**Biaxial strain in the (110) plane as a route to a target mean nearest-neighbour distance in AlAgTe2 (I-42d)**

To find the biaxial strain in the (110) plane that brings the mean nearest-neighbour distance of AlAgTe2 (I-42d) to 2.684 Å within 0.001 Å, runs with r2SCAN in the unnamed plane-wave code are made at several settings. Runs could be performed at -1.6, -0.8, 0, +0.8 and +1.6 % and at no other settings.

A first calculation at 0 % gives 2.676 Å.

Here the value was too low, and stretching a crystal usually moves its atoms apart. The next setting chosen on that basis was +1.6 %, giving 2.684 Å.

That result is within the tolerance, and no further runs were needed.